Which share of Ge replaced by Si brings the maximum zone-centre vibration frequency of Ni2PdPtGe4 (Pm) to 307.85 cm⁻¹, within 20.00 cm⁻¹, can be answered with MACE-MPA-0 calculations in MACE, and that is what was done here. We can run the calculation at 0, 25, 50 and 75 % and at no other setting.

The first run, at 25 %, gives 345.08 cm⁻¹.

The result lies above the target, and a second run at 0 % is needed to see which way the value moves. It comes out at 239.61 cm⁻¹.

No available setting hits the target. The neighbouring settings 0 % and 25 % bracket 307.85 cm⁻¹, yet both miss it by more than the tolerance, with 25 % coming closest at 345.08 cm⁻¹. Interpolating linearly between them puts the target at roughly 16 %.